Finding the biaxial strain in the (100) plane that gives HfTi3O8 (Cmmm) a target mean nearest-neighbour distance

Aim: find the biaxial strain in the (100) plane at which HfTi3O8 (Cmmm) has a mean nearest-neighbour distance of 1.9770 Å, within 0.0030 Å, using PBEsol in GPAW. The only available settings are -3, -1.5, 0, +1.5 and +3 %.

At 0 %, the first run gives 1.9627 Å.

The current result is too low. This points to +1.5 %, because stretching a crystal usually moves its atoms apart, and the run at +1.5 % gives 1.9751 Å. That is close enough to the target of 1.9770 Å, and the search stops after two runs.